# Finding the biaxial strain in the (001) plane that gives PbTe (rock salt) the required in-plane stress

The question is at which biaxial strain in the (001) plane the in-plane stress of PbTe (rock salt) reaches −0.73 GPa, within 0.10 GPa. We answer it with LDA calculations in CP2K. For this question, the choice is limited to -1, -0.5, +0.5 and +1 %, since those are the only settings at which runs are possible.

A first calculation at +1 % returns 1.32 GPa. At this point the result is too high. It is known that more stretching needs more tensile stress. Following that, the next run uses +0.5 %, and the value there is 0.68 GPa. Drawing a straight line through the last two results, the target falls at about −0.60 %. The nearest setting we can use is −0.5 %. It gives −0.74 GPa. This falls inside the tolerance, so no further runs are needed. In total the search took three runs.